One candidate at a time, the Debye temperature of 14 crystals of three elements is calculated with optB88-vdW in SIESTA 5.4.2 until one comes to 254 K within 20 K. Listed below is the mean atomic mass of each candidate, known beforehand.

```
candidate         structure  mean atomic mass (u)
SrPbF4                 R-3m                  61.8
Mg3ZnO4                R-3m                  25.3
B2PN                  P-4m2                  16.7
Sn4Se3S               Pm-3m                  93.0
Ca3SnO                Pm-3m                  51.0
Zn4Se3S               Pm-3m                  66.3
La2PN                P4/mmm                  80.7
ZrHfN2               P4/mmm                  74.4
Mg3ZnO4               Pm-3m                  25.3
SiGe2Sn               P-4m2                  73.0
KPbCl3     cubic perovskite                  70.5
SrYPb6                Fm-3m                 177.5
CaTaO3     cubic perovskite                  53.8
ZnCd3O4               Pm-3m                  58.3
```

Among crystals of three elements, a higher mean atomic mass has mostly gone with a lower Debye temperature in earlier results. The choice follows this.

Starting with Zn4Se3S, the calculated Debye temperature is 332 K. That is too high. The next candidate has a higher mean atomic mass: ZrHfN2 (74.4 u), which gives 550 K. Against the rule of thumb, ZrHfN2 lands further from the target. The mean atomic mass alone does not decide the outcome, and the search goes on. As the value is above the target, Sn4Se3S is chosen next for its higher mean atomic mass of 93.0 u. It yields 252 K. That matches the target of 254 K within the tolerance, so this is the crystal looked for, found after three runs.